This section follows a search through 11 films with (001) faces for an ionisation energy of 6.3 eV, with a tolerance of 0.2 eV, where each candidate was calculated in turn with HSE06@PBE in GPAW. The crystal structures used here had been relaxed beforehand with r2SCAN.

The following table gathers the band gap of the candidates, taken from earlier calculations.

| candidate | crystal structure | film | band gap (eV) |
|---|---|---|---|
| YN(001) | rock salt | 7.4 Å | 1.49 |
| MgSe(001) | rock salt | 8.2 Å | 2.75 |
| ZnS(001) | P4_2/mnm | 15.2 Å | 3.53 |
| ZrHfO4(001) | P-42_1m | 6.4 Å | 5.89 |
| SnO2(001) | Fd-3m | 8.9 Å | 2.67 |
| CsBaI3(001) | Pnma | 10.1 Å | 4.66 |
| CaI2(001) | Pnnm | 11.4 Å | 4.67 |
| Na3SbS4(001) | I-43m | 7.1 Å | 3.31 |
| NaCl(001) | rock salt | 11.2 Å | 6.38 |
| Cs2Se(001) | Pnma | 21.4 Å | 2.37 |
| SrWO4(001) | I4_1/a | 11.8 Å | 6.19 |

Earlier results for films with (001) faces show that those with a larger band gap mostly have a higher ionisation energy, and this guided the choice of candidates.

The search begins with NaCl(001), which gives an ionisation energy of 7.7 eV.

Being too high, the result leads to CaI2(001), a candidate with a smaller band gap of 4.67 eV. Its calculation gives 6.6 eV.

Drawing a straight line through the last two points gives a band gap of roughly 4.20 eV for the target, and the nearest remaining candidate, CsBaI3(001) (4.66 eV), yields 6.2 eV.

This is the crystal that was sought, and the search ends here.